**Minimum optical phonon frequency among crystals of space group P-6m2**

Which of 11 crystals of space group P-6m2 has a minimum optical phonon frequency of 57.54 cm⁻¹, within 5.00 cm⁻¹? The minimum optical phonon frequency is calculated with PET-OMat-S in UPET, one candidate at a time. For each candidate, the bulk modulus from earlier calculations is given in the table.

```
candidate  bulk modulus (GPa)
Ta2Nb3N5               329.37
Mg2TeSe                 52.13
W2MoC3                 366.04
InCu9Sn2                85.58
TiNb2CN2               272.86
Nb2CrN3                271.55
ZrVC2                  189.80
Ti4AlPbC2              126.95
CoCu2Ag                132.47
Nb4CrC2N3              308.40
V2CuAuTe4               43.79
```

Earlier results for crystals of space group P-6m2 show that those with a higher bulk modulus mostly have a higher minimum optical phonon frequency. This trend guides the choice of candidates.

For the first candidate, Nb4CrC2N3, the minimum optical phonon frequency comes out as 111.88 cm⁻¹. The value is too high, so we turn to ZrVC2, whose bulk modulus is lower at 189.80 GPa. Its result is 226.39 cm⁻¹. Against the rule of thumb, the value for ZrVC2 departs from the target. The bulk modulus is therefore only a partial guide, and the search continues. Being above the target, this calls for a lower bulk modulus. V2CuAuTe4, at 43.79 GPa, gives 17.29 cm⁻¹. A linear estimate from the last two results places the target near a bulk modulus of 71.90 GPa. The closest remaining candidate is InCu9Sn2, at 85.58 GPa, with 27.46 cm⁻¹. Below the target, the search moves to a higher bulk modulus and takes CoCu2Ag (132.47 GPa). This gives 54.16 cm⁻¹. This result lies within the tolerance, so this crystal is the one looked for.